This section searches 9 crystals that contain zinc for one with a minimum direct gap of 0.421 eV, within 0.070 eV, calculating one candidate at a time with PBEsol in Quantum ESPRESSO 7.5. With PBE, the crystal structures had been relaxed prior to the calculations reported here. The following table lists the known mean atomic mass of every candidate.

| candidate | mean atomic mass (u) |
|---|---|
| CaZn2HgS4 (P3m1) | 62.46 |
| Zn5Te3Se2 (R3m) | 86.76 |
| La2ZnO4 (Cmce) | 58.17 |
| Zn3Cd3Se5S (P3m1) | 80.02 |
| Zn2BeTeS2 (Imm2) | 55.25 |
| ZnSnTeSe (R3m) | 97.67 |
| MgZn5Cd2Te8 (P3m1) | 99.80 |
| Zn2P2O7 (C2/m) | 27.70 |
| Zn5GeO6 (P3m1) | 41.29 |

Since earlier results for crystals that contain zinc show a smaller minimum direct gap mostly where the mean atomic mass is higher, the candidates are chosen with this in mind.

A first calculation, for Zn2BeTeS2, yields a minimum direct gap of 1.264 eV.

Too high. Moving to a higher mean atomic mass, the next choice is Zn3Cd3Se5S (80.02 u), which yields 0.516 eV.

A straight line through the last two results puts the target at a mean atomic mass of about 83.17 u. Of the candidates left, Zn5Te3Se2 comes nearest (86.76 u), and it gives 0.407 eV.

That is close enough to 0.421 eV, so the search stops after three runs.